# Adjusting strain along [010] under uniaxial stress to reach a target transverse strain in Ta2NbVO8 (Imm2)

For Ta2NbVO8 (Imm2), the strain along [010] under uniaxial stress is varied until the transverse strain comes to 0.88 % within 0.08 %, with each run calculated by PBEsol in the unnamed code. The available settings are -3, -1.5, +1.5 and +3 %, and runs at settings in between are not possible.

A first run at +1.5 % comes out at -0.36 %. The value so far is too low. Because a crystal that is stretched in one direction usually shrinks across it, the next run uses -1.5 %, which gives 0.43 %. Next, -3 % is chosen as the setting nearest to -3.2 %, where a straight line through the last two runs meets the target. It gives 0.91 %. The search is complete after three runs, since the value meets the tolerance.